This entry records a search over strain along [1-100] under uniaxial stress for NiCu (R-3m). The target is a mean nearest-neighbour distance of 2.4294 Å, within 0.0020 Å, and each run is a PBEsol calculation in SIESTA 5.4.2. The available runs cover -2.4, -1.6, -0.8 and 0 % and nothing in between.

Starting at 0 %, I obtain 2.4668 Å. At this point the value was too high, and it is known that stretching a crystal usually moves its atoms apart. Following that, I tried −1.6 %, which gave 2.4411 Å.

By a linear estimate from the last two runs, the target lies near −2.33 %. I run the closest available setting, −2.4 %, and get 2.4290 Å. This result meets the target within the tolerance, and three runs were enough.